We next determine the biaxial strain in the (001) plane that gives CoNiIrSi6 (I4mm) a mean nearest-neighbour distance of 2.381 Å, within 0.002 Å, through a series of PBE calculations in GPAW. Runs are available at -3, -1.5, 0, +1.5 and +3 % and at no other settings.

Our first calculation was done at +1.5 %. It yields 2.368 Å. The value so far is too low. Since stretching a crystal usually moves its atoms apart, the next run moved to +3 %, which gave 2.381 Å. This is close enough to 2.381 Å to satisfy the tolerance, and the search stops at this point.